**Target minimum direct gap for GaSe (P-6m2): search over number of layers**

We search for the number of layers that brings the minimum direct gap of GaSe (P-6m2) to 1.423 eV, allowing 0.050 eV, using PBEsol+D3(BJ) in VASP 6.6.1. The crystal structures had been relaxed with PBE+D3(BJ) before these calculations. The setting can take the values 1, 2, 3 and 4 layers, and runs at intermediate settings are not possible.

Starting from 3 layers, the calculation returns 1.169 eV.

The first value is too low, and one point gives no direction. The run at 2 layers returns 1.450 eV.

That meets the target of 1.423 eV within the tolerance. The search ends after two runs.